This section determines the biaxial strain in the (001) plane that brings the in-plane stress of TaNbAl12Mo2 (Pmmm) to 4.2 GPa, to within 1.0 GPa, using PBEsol as implemented in VASP. Calculations are available only at the settings -3, -1.5, +1.5 and +3 %.

Starting at -3 %, the calculation produces -11.3 GPa.

The value so far is too low. Since more stretching needs more tensile stress, the next run used +1.5 %, which gave 4.5 GPa.

Since this value is within the tolerance of the target value, no further runs are needed.

Exactly 4.2 GPa would correspond, by interpolation between the runs, to about +1.41 %.